### Selecting, from crystals of space group Cm that contain gallium, a crystal of given formation energy

Which of 12 crystals of space group Cm that contain gallium has a formation energy of −0.408 eV/atom, within a tolerance of 0.010 eV/atom? To answer this, the formation energy of individual candidates is calculated in turn with PBE in GPAW. Values of the volume per atom, obtained in earlier calculations, are available for all candidates and are given below.

| candidate | volume per atom (Å³) |
|---|---|
| Ga5InAs6 | 24.86 |
| Ga3SbAs2 | 25.95 |
| AlGa4InN6 | 12.48 |
| GaCd2CuTe4 | 32.00 |
| GaCd2CuS4 | 22.63 |
| Al2GaIn2As5 | 25.80 |
| AlGaIn8Sb10 | 34.79 |
| BaSrAlGa7 | 22.63 |
| Sc2GaInS6 | 22.40 |
| GaCd2CuSe4 | 26.16 |
| Al3Ga4As7 | 23.82 |
| Al2Ga2InSb2As3 | 27.18 |

In selecting candidates, use is made of the observation, based on earlier results for crystals of space group Cm that contain gallium, that a larger volume per atom is mostly associated with a higher formation energy.

1. For Ga3SbAs2, the first crystal considered, the formation energy comes out as −0.262 eV/atom.
2. Since the result exceeds the target, the next candidate is chosen with a smaller volume per atom. This is GaCd2CuS4, with a volume per atom of 22.63 Å³, and its calculation yields −0.565 eV/atom.
3. The straight line defined by the last two results reaches the target at a volume per atom of approximately 24.35 Å³. The next calculation is therefore made for Ga5InAs6, whose volume per atom of 24.86 Å³ is closest, and gives −0.323 eV/atom.
4. A straight line through the last two results places the target at a volume per atom of about 24.08 Å³. Of the remaining candidates, Al3Ga4As7 comes nearest, with 23.82 Å³, and it gives −0.404 eV/atom.

This crystal is therefore the one that was sought, and the search ends after four runs.